At which biaxial strain in the (010) plane does the mean nearest-neighbour distance of AlIn4As4P (Cm) come to 2.510 Å, within 0.002 Å? We answer this with r2SCAN calculations in VASP 6.6.1. Calculations are available only at -3, -2, -1 and 0 %.

The first run, at 0 %, gives 2.547 Å. It is known that stretching a crystal usually moves its atoms apart. As the result was too high, the search moved to -1 % and obtained 2.536 Å. A straight line through the last two runs reaches the target at about -3.4 %. The nearest available setting, -3 %, gives 2.509 Å. With this, the search for 2.510 Å is complete after three runs.